We look for the strain along [001] under uniaxial stress at which ScAlN2 (Cm) has an effective electron mass of 1.015 mₑ, within 0.030 mₑ. All runs use LAK in VASP 6.6.1. Before these calculations, all structures had been relaxed with r2SCAN. Only the settings -3, -1.5, 0 and +1.5 % are available for runs.

We start at 0 % and obtain 1.076 mₑ. Too high. One point gives no direction, so the second run is at -1.5 %, giving 0.949 mₑ. Outcome: no suitable setting. The results for the neighbours -1.5 % and 0 % enclose 1.015 mₑ, both outside the tolerance. 0 % is closest, giving 1.076 mₑ. The line through both results meets the target at roughly -0.7 %.